# How the biaxial strain in its plane sets the film height of GaSbTeSe2 (single layer)

Suppose we need the film height of GaSbTeSe2 (single layer) to be 6.422 Å, to within 0.010 Å. At which biaxial strain in its plane does that happen? Calculations with rSCAN in GPAW can tell us. You cannot pick any value you like here. Runs are possible at 0, +1.5, +3 and +4.5 %, and at no other settings.

At 0 %, the first run comes out at 6.721 Å. The first run already used a setting at the end of the range, and its value came out too high. That leaves only the settings on one side of it, so the next run uses +1.5 %. It gives 6.622 Å. A straight line through the last two runs reaches the target at about +4.5 %. The nearest available setting is +4.5 %, which gives 6.421 Å. This result is close enough to the target of 6.422 Å, and the search stops here after three runs.